Looking through crystals that contain nitrogen for a crystal of the right minimum optical phonon frequency

Among 11 crystals that contain nitrogen, the goal is a minimum optical phonon frequency of 96.5 cm⁻¹, within 3.0 cm⁻¹. Candidates are calculated individually with PBE+D3(BJ) using SIESTA 5.4.2.

The table below lists the mean atomic mass of each candidate, which is known in advance.

```
candidate             mean atomic mass (u)
MgGeN2 (R-3m)                           31
InN (wurtzite)                          64
AlGa2P2N (Imm2)                         40
In2AsN (Pmn2_1)                         80
GaInAsN (I2_12_12_1)                    68
Ga3As2N (I-4m2)                         62
ZnSnN2 (R-3m)                           53
In3As2N (I-4m2)                         85
GaInN2 (R3m)                            53
Al3As2N (I-4m2)                         41
ZnSiN2 (R-3m)                           30
```

In crystals that contain nitrogen, the mean atomic mass and minimum optical phonon frequency have tended to move in opposite directions in earlier results: a higher mean atomic mass mostly means a lower minimum optical phonon frequency. That guides the search. The first candidate is In3As2N, with a minimum optical phonon frequency of 36.1 cm⁻¹. Since the result is too low, I moved to a crystal with a lower mean atomic mass, namely InN (64 u), which gives 77.9 cm⁻¹. This is too low. Going to a lower mean atomic mass leads to GaInN2, at 53 u, which gives 98.6 cm⁻¹. So this is the one, and the search ends after three runs.